A search of films with (010) faces for a prescribed ionisation energy

The question considered here is which of 8 films with (010) faces has an ionisation energy of 4.647 eV, within 0.050 eV. The ionisation energy is calculated for one candidate at a time with PBEsol in SIESTA 5.4.2. Before these calculations, the structures were relaxed with a different method, LDA. The table below gives, for each candidate, the band gap obtained in earlier calculations.

```
candidate        crystal structure    film  band gap (eV)
LaYSc2O6(010)                   Cm   3.4 Å           3.08
Si2GeN4(010)                P2_1/m   7.4 Å           0.94
Ge5Te4S(010)                    Cm   8.1 Å           0.60
YTaO4(010)                    P2/c  10.7 Å           4.20
MgZn2S3(010)                    Cc   5.7 Å           2.90
Pb2SeS(010)                   C2/m   8.4 Å           1.09
AlGa4As5(010)                   Cm   4.0 Å           1.66
Sc2GeTe3Se(010)               Imm2   8.6 Å           0.19
```

Within films with (010) faces, earlier calculations show that a higher ionisation energy mostly accompanies a larger band gap. Candidates are chosen with this in mind.

Sc2GeTe3Se(010) is calculated first and gives 4.268 eV. As the result falls short of the target, the next candidate should have a larger band gap. Ge5Te4S(010), with 0.60 eV, gives 4.625 eV. This crystal therefore meets the requirement, and the search ends.